Screening crystals of space group P6_3mc for a required band gap

We look among 10 crystals of space group P6_3mc for one with a band gap of 0.801 eV, to within 0.080 eV. Each candidate is calculated separately with LDA in Quantum ESPRESSO. The structures used here were first relaxed with PBEsol. The tabulated values were then calculated on those fixed structures.

The table below gives the known mean atomic mass of each candidate.

```
candidate  mean atomic mass (u)
SiGeO4                    27.45
CdS                       72.23
SiC                       20.05
MoSiC2                    37.01
ZnS                       48.72
WN                        98.92
ZrSiC2                    35.83
Si3GeC2                   30.15
HgS                      116.33
TiSiC2                    24.99
```

Earlier results for crystals of space group P6_3mc show that those with a higher mean atomic mass mostly have a smaller band gap. We use this to guide the choice of the next candidate.

We start with WN. It gives 0.000 eV. To bring the value up toward the target, we try a lower mean atomic mass. CdS, at 72.23 u, gives 0.849 eV. This crystal meets the target of 0.801 eV within the tolerance, so it is the one we were looking for, found after two runs.